The task was to find a crystal with a transverse speed of sound of 1.66 km/s, within 0.03 km/s, among 10 crystals of space group R3m. Calculations used Stillinger-Weber in LAMMPS, one crystal after another. The mean atomic mass was already known for every candidate. It is listed below.

| candidate | mean atomic mass (u) |
|---|---|
| ZnCd4Te4Se | 110.4 |
| Cd3HgTe3S | 119.1 |
| Zn3CdSe2S2 | 66.3 |
| Cd4HgTe4Se | 124.0 |
| Cd8TeSe4S3 | 89.9 |
| CdHgTeS | 118.2 |
| Zn2TeSe | 84.3 |
| Zn6CdTe5Se2 | 92.9 |
| Zn3HgSeS3 | 71.5 |
| Hg5Se2S3 | 125.7 |

Among crystals of space group R3m, a higher mean atomic mass had mostly gone with a lower transverse speed of sound in earlier results. We used this to choose. The first candidate was Zn3HgSeS3. Its transverse speed of sound came out as 2.45 km/s. That was too high. So a crystal with a higher mean atomic mass came next: Cd3HgTe3S, with 119.1 u. It gave 1.84 km/s. This was too high. We picked Hg5Se2S3, with a higher mean atomic mass of 125.7 u. The result was 1.66 km/s. The crystal matched the target. We stopped here.